In this exercise we look among 15 indium-doped crystals for one with a maximum gap near the Fermi level of 1.8 eV, within 0.1 eV. The maximum gap near the Fermi level is calculated for one candidate at a time with PBEsol in VASP 6.6.1.

The table below lists the distance to the site's neighbours of every candidate, taken from earlier calculations.

\begin{tabular}{lrrr}
\hline
candidate & crystal structure & defect & mean distance to neighbours (Å) \\
\hline
AlGaCu2O4 & P-3m1 & In-doped, cell of 32 atoms & 2.11 \\
AlGa2As3 & Imm2 & In-doped, cell of 30 atoms & 2.60 \\
Hf3Sn3N8 & R-3m & In-doped, cell of 28 atoms & 2.27 \\
CdCu2SiSe4 & I-4 & In-doped, cell of 32 atoms & 2.66 \\
Zn2Sn3O8 & P6\_3mc & In-doped, cell of 26 atoms & 2.21 \\
Ba2HfPbO6 & P4/mmm & In-doped, cell of 40 atoms & 2.14 \\
Si5GeSn2 & P-42m & In-doped, cell of 32 atoms & 2.57 \\
Hf2SiSnO8 & I-4m2 & In-doped, cell of 48 atoms & 2.00 \\
GeSn3O8 & Cmmm & In-doped, cell of 24 atoms & 2.14 \\
ZrHf3O8 & Pmm2 & In-doped, cell of 24 atoms & 2.10 \\
Ge2SiN4 & spinel & In-doped, cell of 56 atoms & 2.07 \\
Al2Ga3As2P3 & R3m & In-doped, cell of 30 atoms & 2.57 \\
Sn4TeS7 & R3m & In-doped, cell of 24 atoms & 2.63 \\
Cd4TeSe3 & P3m1 & In-doped, cell of 32 atoms & 2.77 \\
MgZnO2 & R-3m & In-doped, cell of 28 atoms & 2.22 \\
\hline
\end{tabular}

We can guide the search with a trend seen in earlier results for indium-doped crystals: where the distance to the site's neighbours is larger, the maximum gap near the Fermi level is mostly smaller.

1. As a first candidate we take In-doped CdCu2SiSe4, which gives 0.2 eV.
2. Because the value is below the target, we look for a smaller distance to the site's neighbours and take In-doped Hf3Sn3N8 (2.27 Å). Its result is 0.2 eV.
3. Since we are below the target, the next candidate should have a smaller distance to the site's neighbours. We choose In-doped Hf2SiSnO8, whose distance to the site's neighbours is 2.00 Å, and get 3.0 eV.
4. From the last two results, a linear estimate gives a distance to the site's neighbours of roughly 2.12 Å. Among the candidates left, In-doped AlGaCu2O4 is nearest with 2.11 Å. The result is 1.2 eV.
5. A straight line through the last two results puts the target at a distance to the site's neighbours of about 2.07 Å. Of the candidates left, In-doped Ge2SiN4 is closest, at 2.07 Å. It gives 1.9 eV.

With this result the search is over, because this crystal is the one being sought.